**Tuning the volume per atom of BaSrHf2O6 (P4/mmm) by strain along [100] under uniaxial stress**

This entry seeks the strain along [100] under uniaxial stress at which BaSrHf2O6 (P4/mmm) has a volume per atom of 14.03 Å³. A deviation of 0.01 Å³ is accepted. The runs use AM05 in SIESTA. Only the settings -0.8, 0, +0.8 and +1.6 % are available for runs.

Run one is at 0 %. It gives 14.10 Å³.

It is known that stretching a crystal usually gives it more volume. The value reached so far is too high. The next run therefore uses −0.8 %. Its result is 14.03 Å³. The result matches the target of 14.03 Å³ within the tolerance. The search stops after two runs.